The question is which share of S replaced by Se brings the volume per atom of NbSnS4 (P2/m) to 22.48 Å³, within 0.10 Å³. Runs with PBE+D3(BJ) in VASP 6.6.1 are used to find it. The search is restricted to 0, 25, 50, 75 and 100 %, since runs are possible at these settings alone.

The first run, at 25 %, gives 21.98 Å³. This value is too low. A single run does not show which way to go, so a second run is made at 0 %. It gives 21.04 Å³. The last two runs suggest, by a linear estimate, a setting of about 38 %. The closest available one is 50 %. It gives 22.55 Å³. The result meets the target of 22.48 Å³ within the tolerance. No further run is needed, and the search ends after three runs.